The question was which biaxial strain in its plane brings the minimum direct gap of Cu2WS4 (single layer) to 1.97 eV, give or take 0.01 eV. I answered it with PBEsol runs in VASP. Keep in mind that the settings are limited to 0, +1, +2 and +4 %.

At 0 %, the result was 2.01 eV. The value from the first run was too high, and that run already used an extreme setting. So the search can only go one way. +2 % comes next and gives 1.97 eV. This lies within the tolerance of the target. The search took two runs.